The goal is an elastic constant C33 of 419.12 GPa, within 7.00 GPa. There are 8 crystals that contain niobium to choose from, and each is calculated with PBE in the unnamed code only when needed. The table below lists the volume per atom of every candidate, taken from earlier calculations.

```
candidate	structure	volume per atom (Å³)
Zr3NbO8	I4/mmm	11.0
BaSrNb2O6	P4/mmm	13.7
TiNbO4	P-42_1m	11.4
LuNbGe2O8	I-4m2	12.0
NaNbO3	R-3	13.3
TaNb2P3	P-6m2	16.0
TaNbN2	P-6m2	10.7
Nb4PC2S	P-6m2	13.7
```

For crystals that contain niobium, the volume per atom and the elastic constant C33 mostly move in opposite directions in earlier results, with a larger volume per atom going with a lower elastic constant C33. The choice below follows this.

The search begins with Zr3NbO8, whose elastic constant C33 is 495.76 GPa.

That is too high, so the next candidate should have a larger volume per atom: LuNbGe2O8, with 12.0 Å³. It gives 414.88 GPa.

The search among the candidates therefore ends with this crystal, whose result lies within the tolerance.